The target is a band gap of 5.441 eV for LiTaO3 (R3c), within 0.020 eV. I varied the biaxial strain in the (11-20) plane and calculated each setting with HSE06@PBE in GPAW. Before these calculations, the structures were relaxed with PBEsol. The settings available to me are -2.4, -1.2, 0, +1.2 and +2.4 %, and nothing in between.

At 0 %, the first result is 5.655 eV. That lies above the target. A second run at +2.4 % was needed to find the direction. It gives 5.445 eV. This is close enough to 5.441 eV. The search ends after two runs.